## Biaxial strain in the (0001) plane required for a target volume per atom in Y3TiO6 (P-62m)

Calculations with MACE-MPA-0 in MACE 0.3.16 were used to find the biaxial strain in the (0001) plane at which the volume per atom of Y3TiO6 (P-62m) came to 18.04 Å³, to within 0.03 Å³. Runs were available for -1, 0, +1 and +2 %, and only for these.

Starting at 0 %, the calculation returned 17.62 Å³. It is known that stretching a crystal usually gives it more volume. With the value too low, +2 % was chosen next and gave 18.02 Å³. Since this met the target within the tolerance, the search was complete after two runs.